The question is at which biaxial strain in the (001) plane the density of MnFeNi2 (P4/mmm) reaches 8.826 g/cm³, within 0.010 g/cm³. We answer it with PBEsol calculations in Quantum ESPRESSO. Runs exist for -3, -2, -1 and 0 %. Those are the only settings we can pick from.

So first we try 0 %. That gives 8.738 g/cm³. The current value is too low. It is known that stretching a crystal usually lowers its density. Following that, the next setting is −2 %, with a result of 8.928 g/cm³.

A straight line through the last two results hits the target at roughly −0.9 %. The nearest setting to that is −1 %, which gives 8.829 g/cm³. Since this is within the tolerance of the target value, there is no need for another run.